Goal: one of 9 crystals of space group P6mm with a volume per atom of 14.61 Å³, within 0.20 Å³. Candidates are calculated singly with PBEsol in VASP 6.6.1. Below, each candidate is listed with its mean atomic mass, which I already have.

| candidate | mean atomic mass (u) |
|---|---|
| VCo6Si3Ge3 | 54 |
| BaW6O18 | 61 |
| TiCo6SiGe5 | 61 |
| NbCo6Si3Ge3 | 58 |
| BaLaAl2Si2 | 64 |
| ZrCo6SiGe5 | 64 |
| HfCo6SiGe5 | 71 |
| TiCo6Si3Ge3 | 54 |
| Ni2HgSn | 109 |

For crystals of space group P6mm, earlier results link a higher mean atomic mass to a larger volume per atom in most cases. I pick candidates with this in mind. The first candidate is VCo6Si3Ge3, with a volume per atom of 11.79 Å³. Below the target. A crystal with a higher mean atomic mass comes next, BaLaAl2Si2 with 64 u, giving 25.19 Å³. Above the target. A crystal with a lower mean atomic mass comes next, NbCo6Si3Ge3 with 58 u, giving 12.00 Å³. Too low, so I move to a higher mean atomic mass and pick BaW6O18 (61 u). The result is 14.52 Å³. The search ends with BaW6O18, which gives 14.52 Å³. I needed four runs.